## Finding a target Debye temperature among crystals that contain tantalum

Out of 9 crystals that contain tantalum, we look for a crystal whose Debye temperature comes to 253.24 K, allowing 7.00 K. Its Debye temperature is computed candidate by candidate with WC in SIESTA.

Below, the candidates are listed together with their mean atomic mass, which is already known.

| candidate | mean atomic mass (u) |
|---|---|
| ZrTaC2 (P4/mmm) | 74.05 |
| TaNbP2O10 (P4mm) | 35.41 |
| TaFe3 (Fm-3m) | 87.12 |
| K2TaBiO6 (Fm-3m) | 56.41 |
| TaNb (CsCl type) | 136.93 |
| TaNbAl2O8 (Cm) | 37.98 |
| Ta2Al3Co (R-3m) | 83.63 |
| TaFeSb (half-Heusler) | 119.52 |
| BaTaO3 (cubic perovskite) | 73.26 |

Among crystals that contain tantalum, a higher mean atomic mass has mostly gone together with a lower Debye temperature in earlier results, and the search uses this to decide which candidate to try. The search begins with TaFeSb, which yields 374.78 K. Being above the target, the result points toward a higher mean atomic mass, so we calculate TaNb (136.93 u) and find 254.08 K. This crystal is therefore the one the search was looking for.